To find the strain along [110] under uniaxial stress that gives SrSnO3 (I4/mcm) a mean nearest-neighbour distance of 2.170 Å within 0.001 Å, I ran MACE-MPA-0 calculations in MACE. We can only run the calculations at -3.6, -2.4, -1.2 and 0 %.

The first setting is 0 %. The result is 2.186 Å.

The value so far is too high. Since stretching a crystal usually moves its atoms apart, the next run was -1.2 %, which gave 2.179 Å.

A straight line through the last two runs reaches the target at about -2.7 %. The nearest available setting is -2.4 %, which gives 2.172 Å.

The last step went the right way but not far enough, so the next run is at -3.6 %, further on. It gives 2.166 Å.

There is no setting that meets 2.170 Å within the tolerance. The results for the neighbouring settings -3.6 % and -2.4 % lie on either side of it, and neither is close enough. -2.4 % is the closer one, at 2.172 Å. Joining the two results with a straight line gives about -2.8 % for the target.

All runs described above are listed below in the order they were made.

<table>
<tr><th>strain (%)</th><th>mean nearest-neighbour distance (Å)</th></tr>
<tr><td>0</td><td>2.186</td></tr>
<tr><td>-1.2</td><td>2.179</td></tr>
<tr><td>-2.4</td><td>2.172</td></tr>
<tr><td>-3.6</td><td>2.166</td></tr>
</table>